At which strain along [100] under uniaxial stress does the volume per atom of GaAl3As4 (Amm2) come to 23.53 Å³, within 0.01 Å³? This is determined here by calculations with CHGNet 0.3.0, carried out in the chgnet package. Runs can be performed at -3, -1.5, 0, +1.5 and +3 %, and at no settings in between.

The search begins at 0 %, with a result of 23.61 Å³. At this point the result is too high. It is known that stretching a crystal usually gives it more volume. This points the search toward −1.5 %, where the value is 23.53 Å³. The result lies within the tolerance, and the search is complete after two runs.